We now ask which of 12 crystals that contain magnesium has a minimum direct gap of 0.828 eV, within 0.060 eV, calculating the minimum direct gap for one candidate at a time with PBE+D3(BJ) in Quantum ESPRESSO 7.5. Before these calculations were made, the crystal structures had been relaxed with a different method, PBE.

As a guide, the following table gives the known mean atomic mass of each candidate.

| candidate | structure | mean atomic mass (u) |
|---|---|---|
| MgZn6O7 | Imm2 | 38 |
| MgZnO2 | P3m1 | 30 |
| Mg3Zn2O5 | R-3m | 28 |
| Mg2SnO4 | spinel | 33 |
| MgTe | wurtzite | 76 |
| Mg3CdTe4 | P-43m | 87 |
| MgZnO2 | P-6m2 | 30 |
| Mg2SnO4 | Imma | 33 |
| Mg5Zn3O8 | R3m | 28 |
| MgCd2Te2S | Imm2 | 89 |
| MgZnTe2 | P-4m2 | 86 |
| Mg2Cd2TeSe3 | Pmm2 | 80 |

For crystals that contain magnesium, earlier results suggest that the mean atomic mass and the minimum direct gap tend to move in opposite directions: a higher mean atomic mass mostly comes with a smaller minimum direct gap. This helps us choose among the candidates.

We start with MgZnO2 (P-6m2), whose minimum direct gap comes out as 1.941 eV. This is too high, so a crystal with a higher mean atomic mass is chosen next: MgZnTe2, with a mean atomic mass of 86 u. It gives 1.473 eV. As the last result is too high, we pick MgCd2Te2S, whose mean atomic mass of 89 u is higher, and find 0.864 eV. Since this is within the tolerance of the target, this crystal is the one we were looking for.